Calculations with PBE in GPAW tell us at which share of Se replaced by Te the mean nearest-neighbour distance of Zn2CdSe3 (P3m1) equals 2.610 Å within 0.009 Å. Only the settings 0, 33.3, 66.7 and 100 % are available for a run, and the search stays within them.

The search begins at 33.3 %, which gives 2.561 Å.

The value is too low, but one run cannot tell us the direction. So we try 66.7 % and obtain 2.613 Å.

This meets the target of 2.610 Å within the tolerance, after two runs in total.

Exactly 2.610 Å would correspond to about 64.8 %, interpolating between the runs.